## Finding the strain along [001] under uniaxial stress that gives Ta2NbVO10 (Pm) a chosen mean nearest-neighbour distance

In this search, the setting that changes is the strain along [001] under uniaxial stress, and the goal is a mean nearest-neighbour distance of 1.8562 Å for Ta2NbVO10 (Pm), within 0.0004 Å. All runs use SevenNet-l3i5 in SevenNet 0.13.0. The calculations can only be carried out at a fixed set of settings, namely -1.5, -0.75, 0, +0.75 and +1.5 %.

The search opens at −0.75 %, with a result of 1.8525 Å. The value so far is too low. Since stretching a crystal usually moves its atoms apart, the next setting to try is +0.75 %, on the side this points to. It gives 1.8570 Å. The target lies between the results at −0.75 % and +0.75 %, so the next run is at 0 %, between the two. It gives 1.8548 Å. Two adjacent settings, 0 % and +0.75 %, produce results on opposite sides of 1.8562 Å, but both are too far from it to count. The search therefore finds no suitable setting. The closest result belongs to +0.75 %, at 1.8570 Å, and linear interpolation between the two puts the target near +0.48 %.